The question here is which pressure brings the lattice parameter a of SrHfCuO4 (I4mm) to 3.782 Å within 0.003 Å. It is answered with PET-OMat-S calculations in UPET. The choice is limited to 0, 2.5, 5, 7.5 and 10 GPa, because runs were possible only at these settings.

A first run at 0 GPa results in 3.798 Å. Up to this point the value was too high. It is known that pressure usually shortens the lattice parameters, so the search moved to 5 GPa and obtained 3.767 Å. A linear estimate from the last two runs puts the target at about 2.6 GPa, so the next run is at 2.5 GPa, the nearest setting available. It gives 3.782 Å. The result lies close enough to 3.782 Å to count as a match, and the search stopped here.